My target is a mean nearest-neighbour distance of 2.08 Å for MgO (rock salt), with a tolerance of 0.01 Å. I vary the pressure and calculate each setting with r2SCAN in the unnamed plane-wave code. My runs are restricted to 0, 5, 10 and 20 GPa.

I started at 0 GPa, which gives 2.10 Å.
The value so far was too high. Since pressure usually brings the atoms closer together, I moved to 10 GPa, on the side this points to, and obtained 2.06 Å.
A straight line through the last two runs reaches the target at about 5.0 GPa. The nearest available setting is 5 GPa, which gives 2.08 Å.
This meets the target within the tolerance, so I concluded the search after three runs.